This section determines the biaxial strain in the (001) plane for which Cs2PtI6 (Fm-3m) attains a strain normal to the plane of 1.6 %, to within 0.2 %, using r2SCAN calculations in VASP 6.6.1. It should be kept in mind that the runs are restricted to the settings -2.4, -1.2, +1.2 and +2.4 %.

Starting at +1.2 %, the calculation returns -1.2 %. A crystal that is stretched in a plane usually gets thinner across it, as is known from physics. With the current value too low, this fixes the side on which the next setting lies, and -2.4 % was therefore run. Its result was 2.2 %.

The target is enclosed by the runs at -2.4 % and +1.2 %. A calculation at -1.2 %, which lies between them, gives 1.2 %. Between the neighbouring settings -2.4 % and -1.2 %, the result passes through the target of 1.6 %, but neither setting itself lies within the tolerance. A straight line between their results suggests the target would be reached at about -1.7 %. The closest actual result is that of -1.2 %, namely 1.2 %.